## Films that contain antimony: a search by electron affinity

Which of these 13 films that contain antimony has an electron affinity of 3.80 eV, within 0.04 eV? We calculate the electron affinity for one candidate at a time, using PBE in VASP. The table below lists the band gap for each candidate, taken from earlier calculations.

| candidate | crystal structure | film | band gap (eV) |
|---|---|---|---|
| InSb(10-10) | wurtzite | 16.2 Å | 0.286 |
| Ga2SbP(11-20) | R3m | 4.1 Å | 1.437 |
| Ga6Sb3AsP2(10-10) | P31m | 12.5 Å | 0.576 |
| AlIn4SbP4(010) | Cm | 6.3 Å | 0.631 |
| Sb2Te2Se(010) | Pm | 14.7 Å | 0.374 |
| Al4SbAs2P(11-20) | P3m1 | 10.2 Å | 1.085 |
| Al3SbAs2(010) | Imm2 | 12.5 Å | 0.606 |
| Na3Sb(0001) | P6_3/mmc | 14.3 Å | 0.512 |
| BiSbSe3(100) | Pnma | 11.6 Å | 0.963 |
| In2SbP(110) | – | 9 Å, P at the surface | 0.452 |
| GaAlSb2(11-20) | R3m | 13.2 Å | 0.661 |
| Sb4Te5Se(010) | Cm | 4.2 Å | 1.485 |
| Ga5SbAs4(010) | Cm | 4.1 Å | 1.335 |

Earlier results for films that contain antimony show that those with a larger band gap mostly have a smaller electron affinity. We use this to guide our choice. The first candidate is Ga2SbP(11-20), which gives 3.75 eV. To bring the value up, we go to a crystal with a smaller band gap: Ga5SbAs4(010), at 1.335 eV. This gives 3.79 eV. That is the crystal we wanted. The search ends here.